We seek the share of Ba replaced by Sr at which BaTiO3 (R3m) has a lattice parameter a of 5.69 Å, to within 0.01 Å, and we use PBE in GPAW to find it. We can run the calculation only at 0, 33.3, 66.7 and 100 %.

We start the search at 100 %, which gives 5.58 Å. With the first run at the outermost setting and its value too low, all remaining settings lie on a single side. The calculation therefore continues with 66.7 %, which yields 5.63 Å. A linear estimate from the last two runs places the target near 27 %. We run at 33.3 %, the closest available setting, and obtain 5.69 Å. The value falls within the tolerance, which concludes the search.